Target: a volume per atom of 16.15 Å³ for TaW6Mo (P2/m), within 0.04 Å³. Calculations with EAM in LAMMPS search over biaxial strain in the (001) plane. Runs can be made at -2, -1, 0, +1 and +2 % and at no other settings.

At 0 %, the result is 16.08 Å³.

The current value is too low. As stretching a crystal usually gives it more volume, the search steps to +1 % and obtains 16.28 Å³.

Neither 0 % nor +1 % gives a result within tolerance of the target, 16.15 Å³, although the target lies between their results. The nearer one is 0 % (16.08 Å³). By a straight line between the two, the target would be reached at about +0.3 %.